Among 11 crystals of space group Amm2, we looked for a minimum direct gap of 0.46 eV, within 0.10 eV. The minimum direct gap was computed with r2SCAN in the unnamed code for one candidate at a time. The table below lists the formation energy of each candidate from earlier calculations.

```
candidate	formation energy (eV/atom)
Sr2ZrPbO6	-2.686
Ba2TaBiO6	-2.647
MgZnCd2Te4	-0.677
Zn3CdSeS3	-0.878
Al2In2BiP3	-0.323
Al2Ga2SbAs3	-0.436
LiTaO3	-2.832
K2TiMoO6	-2.505
NaTaO3	-2.873
KTaO3	-2.926
In4As3P	-0.383
```

Earlier results for crystals of space group Amm2 show that those with a higher formation energy mostly have a smaller minimum direct gap. We used this to guide the choice.

We began with Ba2TaBiO6, which gives 1.22 eV. The result exceeds the target. K2TiMoO6, with its higher formation energy of −2.505 eV/atom, gives 1.91 eV. The result for K2TiMoO6 runs against the expected trend. So the formation energy does not fully determine the outcome. To lower the result, we chose Zn3CdSeS3, whose formation energy is higher (−0.878 eV/atom). This gives 1.61 eV. The value is too high. The next candidate, Al2In2BiP3, has a higher formation energy of −0.323 eV/atom and gives 0.44 eV. Its value matches 0.46 eV within the tolerance, so this crystal is the one we looked for.